The strain along [001] under uniaxial stress at which the volume per atom of NbAlO4 (C2/m) reaches 12.227 Å³, within 0.005 Å³, is determined from calculations with CHGNet 0.3.0 in the chgnet package. Only the settings -1, -0.5, 0, +0.5 and +1 % could be sampled in the runs.

The first calculation, at +0.5 %, gives 12.256 Å³.

The last value was found to be too high. This points to the side of -0.5 %, because stretching a crystal usually gives it more volume, and a value of 12.204 Å³ was obtained with that setting.

A straight line through the last two results reaches the target at about -0.06 %. The nearest available setting, 0 %, gives 12.228 Å³.

The target value, 12.227 Å³, is thus reached within the tolerance, and the search was stopped.

For reference, the full sequence of runs is provided in the table that follows.

| strain (%) | volume per atom (Å³) |
|---|---|
| 0.5 | 12.256 |
| -0.5 | 12.204 |
| 0 | 12.228 |